### Search over strain along [1-100] under uniaxial stress for a set volume per atom in Au5Sn (R32)

The aim is to find the strain along [1-100] under uniaxial stress at which the volume per atom of Au5Sn (R32) reaches 18.75 Å³, to within 0.01 Å³. Calculations with PBE in VASP 6.6.1 are used for this. The available settings are limited to -4.5, -3, -1.5 and 0 %.

A first run at 0 % yields 18.90 Å³.

With the result too high and given that stretching a crystal usually gives it more volume, the search moves to -1.5 %: 18.86 Å³.

By a linear estimate the target lies at about -5.6 %. The nearest setting is -4.5 %, and it returns 18.75 Å³.

That is close enough to 18.75 Å³, and the search finishes here.